TaAlO4 (C2/m): finding the biaxial strain in the (001) plane that gives a chosen density

We want to find the biaxial strain in the (001) plane at which TaAlO4 (C2/m) has a density of 6.470 g/cm³, allowing a tolerance of 0.010 g/cm³. The calculations use SevenNet-0 in SevenNet. The available settings for this search are -3, -2, -1 and 0 %, so the answer has to be taken from these alone.

At 0 %, the starting point, the result is 6.220 g/cm³. With the value too low, the choice of the next setting follows from the fact that stretching a crystal usually lowers its density. Accordingly, -1 % is tried next, and it yields 6.303 g/cm³. Drawing a straight line through the two most recent points gives roughly -3.0 % for the target. The closest setting we can use is -3 %, and it yields 6.467 g/cm³. The search is therefore complete after three runs.